Searching crystals of the NiAs type for one with a wanted bulk modulus

Here is how I searched the 10 crystals of the NiAs type for one with a bulk modulus of 230.2 GPa, to within 3.0 GPa. Each bulk modulus was calculated separately with LDA in CP2K. The table below lists the mean nearest-neighbour distance of each candidate, taken from earlier calculations.

```
candidate  mean nearest-neighbour distance (Å)
CuTe                                      2.68
SiGe                                      2.58
MnSe                                      2.59
BiSe                                      3.04
InP                                       2.73
MnTe                                      2.78
GaAs                                      2.65
GaN                                       2.12
CoBi                                      2.63
HgSe                                      2.84
```

Among crystals of the NiAs type, a larger mean nearest-neighbour distance has mostly gone with a lower bulk modulus in earlier results, which helped decide which candidate to try.

1. I started with MnSe, whose bulk modulus came out at 65.6 GPa.
2. Being too low, the result pointed to a crystal with a smaller mean nearest-neighbour distance. That was GaN, at 2.12 Å, with a result of 232.1 GPa.

That makes this crystal the one being looked for, and the search stops here.